Calculations with PET-OMAD-S in UPET are run on one candidate at a time to find which of 11 crystals of space group Amm2 that contain sulfur has a density of 8.132 g/cm³, within 0.100 g/cm³.

The following table lists the candidates together with their mean atomic masses, which were available beforehand.

| candidate | mean atomic mass (u) |
|---|---|
| KNbS3 | 45.64 |
| CuPS2 | 39.66 |
| RbNbS3 | 54.91 |
| Ge3Sn3TeSe3S2 | 83.55 |
| LiNbS3 | 39.21 |
| KNa2S3 | 30.21 |
| AgGaS2 | 60.43 |
| Pb5TeSe2S2 | 138.57 |
| NaNbS3 | 42.42 |
| Na4Au2CS | 66.25 |
| CuSbS2 | 62.36 |

In earlier results for crystals of space group Amm2 that contain sulfur, a higher density mostly appears together with a higher mean atomic mass, and the search used this relation to decide which candidates to calculate.

The first candidate is Ge3Sn3TeSe3S2, which gives 5.764 g/cm³.

That result is too low, so the next candidate is a crystal with a higher mean atomic mass: Pb5TeSe2S2, whose mean atomic mass is 138.57 u. It gives 8.063 g/cm³.

This crystal is therefore the one the search was looking for, found after two runs.